Calculations with HSE06@PBE in GPAW were used to determine at which pressure the band gap of HfSiO4 (I4_1md) came to 5.407 eV, within 0.007 eV. Before these calculations, the structures had been relaxed using r2SCAN. The calculations were restricted to the settings 0, 5, 10, 15 and 20 GPa, and no other values were accessible.

A first run was made at 0 GPa and gave 5.289 eV. At the outermost setting the value was too low. This left the settings on one side only, and of these 10 GPa was taken next. It gave 5.386 eV. Continuing in the same direction as the last step, a run at 20 GPa gave 5.429 eV. A linear estimate from the last two runs put the target at about 14.9 GPa, so the next run was made at the nearest available setting, 15 GPa. It gave 5.407 eV. This met the target within the tolerance, which concluded the search.